# NbTe4 (P4/mcc): adjusting biaxial strain in the (100) plane to reach a given mean nearest-neighbour distance

Target: a mean nearest-neighbour distance of 2.9007 Å for NbTe4 (P4/mcc), to within 0.0006 Å, by varying the biaxial strain in the (100) plane. Calculations were done with MACE-MPA-0 in MACE. The settings open to us are limited to -1.5, -0.75, 0, +0.75 and +1.5 %.

We started at 0 %, which gives 2.8986 Å.

At this stage the value is too low. Given that stretching a crystal usually moves its atoms apart, the next setting is +1.5 %, at 2.9032 Å.

From the last two runs, a linear estimate gives roughly +0.68 %. The run at +0.75 %, the closest available, yields 2.9011 Å.

This is close enough to 2.9007 Å, and the search ends after three runs.